## Search for the biaxial strain in the (010) plane at which Mg2ZnO3 (Immm) reaches a target density

At which biaxial strain in the (010) plane does the density of Mg2ZnO3 (Immm) reach 4.85 g/cm³, within 0.01 g/cm³? Calculations with PET-OMAD-S in UPET answer this. No settings other than -2.4, -1.6, -0.8 and 0 % are available for runs.

The first run, at 0 %, gives 4.72 g/cm³. The value so far is too low. Since stretching a crystal usually lowers its density, the next run uses -0.8 %, which gives 4.77 g/cm³. The last two runs, joined by a straight line, put the target at about -2.08 %. The run at -2.4 %, nearest available, gives 4.85 g/cm³. This is within the tolerance. The search is complete after three runs.